We seek the share of Mg replaced by In for which the density of MgZnPt (Imma) equals 10.416 g/cm³ within 0.100 g/cm³. The calculations are done with PET-MAD-S 1.6 using UPET 0.3.1. Calculations could be carried out at 0, 25, 50, 75 and 100 % and at no other settings.

The first run, at 75 %, gives 11.676 g/cm³.

The target is lower than this. A second point at 25 % is taken to find the direction. It returns 10.457 g/cm³. The result is within the tolerance. No further runs are needed.